For La (P6_3/mmc), we look for the pressure at which the lattice parameter c comes to 11.936 Å, allowing 0.010 Å either way. We use PBE in VASP for each calculation. For this question, the runs are limited to 0, 0.5, 1 and 1.5 GPa. Other settings cannot be computed here.

At 0 GPa, the first calculation gives 12.091 Å. Our result is too high, so we need to move the setting. We know that pressure usually shortens the lattice parameters. That points us to 1 GPa, which gives 11.931 Å. We have hit the target of 11.936 Å closely enough, so no more runs are needed. In total the search took two runs.